Matching a desired formation energy across crystals that contain molybdenum

Among 11 crystals that contain molybdenum, we searched for one with a formation energy of -0.9154 eV/atom, within 0.0100 eV/atom, calculating one candidate at a time with MACE 0.3.16 at the MACE-MPA-0+D3(BJ) level.

From earlier calculations, the mean nearest-neighbour distance is available for all candidates. These values are listed below.

```
candidate          mean nearest-neighbour distance (Å)
MoSeS (R3m)                                      2.452
Mo2SeS3 (Pmn2_1)                                 2.427
Mo4SeS7 (Cm)                                     2.417
Mo4Te6SeS (Pm)                                   2.622
WMo2Se3S3 (Cm)                                   2.446
Mo3Te2S4 (Cm)                                    2.476
WMoSe4 (Pmmn)                                    2.530
Mo2SeS3 (P-3m1)                                  2.430
WMo3Se8 (Imm2)                                   2.532
W3MoTe2Se2S4 (Pm)                                2.483
WMo3S8 (Pmm2)                                    2.407
```

Among crystals that contain molybdenum, a larger mean nearest-neighbour distance has mostly gone with a higher formation energy in earlier results, and the choice of candidates is guided by this. A first calculation for Mo4Te6SeS gives -0.3852 eV/atom. With the result above the target, we turned to Mo2SeS3 (P-3m1), whose mean nearest-neighbour distance of 2.430 Å is smaller, and found -0.9104 eV/atom. With this result, the search has found the crystal it was looking for, after two runs.